For WS2 (P6_3/mmc), the number of layers is sought at which the ionisation energy equals 5.63 eV to within 0.03 eV. The runs were made in VASP with PBE+D3(BJ). The runs are limited to 1, 2, 3 and 5 layers, and no other settings can be calculated.

A first run was made at 2 layers, giving 5.25 eV. The result is too low. Since one run does not show which way to go, a second run was made at 5 layers, giving 5.06 eV.

The next run was made on the other side, at 1 layer, because the last step had gone the wrong way. It gave 5.65 eV. As the target is reached within the tolerance, the search is stopped. Three runs were made in all.